Goal: pick, from 9 crystals that contain indium, a crystal with a band gap of 3.070 eV within 0.070 eV. The band gap comes from SCAN runs in GPAW 26.7.0, one candidate at a time. These calculations use structures previously relaxed with PBEsol.

The mean atomic mass is known beforehand for each candidate:

```
candidate,structure,mean atomic mass (u)
Sc3InN,Pm-3m,52.7
GaIn2As3,P-3m1,87.4
In2BiSb,P2_1/m,140.1
GaInS3,R3c,56.1
GaInAsN,P3m1,68.4
GaIn3N4,P-4m2,58.8
NaInSe2,I4/mcm,73.9
AlInCu2O4,P2/m,41.6
In2SiGeO7,Cm,40.2
```

Among crystals that contain indium, those with a higher mean atomic mass mostly have a smaller band gap, according to earlier results. We use this to choose the next candidate.

First, GaInAsN yields 0.000 eV. To raise the value, we pick a crystal with a lower mean atomic mass, In2SiGeO7 at 40.2 u. It gives 3.070 eV. This crystal fits the target of 3.070 eV, and the search stops here.